Reaching a set minimum direct gap in GaInSe2 (P3m1) by varying the biaxial strain in the (0001) plane

Which biaxial strain in the (0001) plane puts the minimum direct gap of GaInSe2 (P3m1) at 1.362 eV, within 0.020 eV? Calculations with HSE06@PBE in GPAW settle it. Geometries come from an earlier relaxation with r2SCAN+D3(BJ). Runs are only available at -0.75, 0, +0.75 and +1.5 %.

Starting at 0 %: 1.176 eV. That is too low, and one run doesn't tell which way to go, so I tried +0.75 %: 1.016 eV. Drawing a straight line through the last two results gives about -0.87 %. At -0.75 %, the closest setting, the result is 1.349 eV. Close enough to 1.362 eV, so that ends the search after three runs.

The runs described above, in order:

```
strain (%)  minimum direct gap (eV)
0                             1.176
0.75                          1.016
-0.75                         1.349
```